The goal is a longitudinal speed of sound of 3.755 km/s, within 0.060 km/s, among 13 crystals that contain mercury. We calculate candidates one by one with PET-OMat-S in UPET 0.3.1. The known mean atomic mass of every candidate appears in the following table.

| candidate | structure | mean atomic mass (u) |
|---|---|---|
| Hg4TeSeS2 | P1 | 134.13 |
| MgCdHg3Te5 | Imm2 | 137.65 |
| AlHgSbSe | R3m | 107.08 |
| Zn2Hg6Te6SeS | R3m | 138.18 |
| Mg4ZnHgAs4 | P3m1 | 66.29 |
| Mg3Hg | Cu3Au type | 68.38 |
| MgHgW2O8 | P2 | 60.05 |
| Cd5Hg3Se4S4 | R3m | 100.50 |
| Hg2TeSe | P3m1 | 151.94 |
| Zn3CdHg2S6 | P1 | 75.17 |
| Hg2SnTe2Se | P-3m1 | 142.34 |
| Zn2HgTe3 | I-4m2 | 119.02 |
| ZnHg2Se3 | C2 | 117.25 |

Earlier results for crystals that contain mercury suggest a rule of thumb. If the mean atomic mass is higher, the longitudinal speed of sound is mostly lower, and this steers the search. We start with Mg3Hg, which gives 3.377 km/s. The result is too low. Next comes MgHgW2O8, whose mean atomic mass is lower at 60.05 u, and it yields 4.650 km/s. Fitting a straight line to the last two results gives about 65.91 u for the mean atomic mass. The closest candidate left is Mg4ZnHgAs4 (66.29 u), which yields 3.936 km/s. We close the search with three runs done and no hit. The wanted crystal should have a mean atomic mass between 66.29 u and 68.38 u, according to the results and the search rule, but the list of untried candidates holds none in that range. The closest value belongs to Mg4ZnHgAs4, at 3.936 km/s.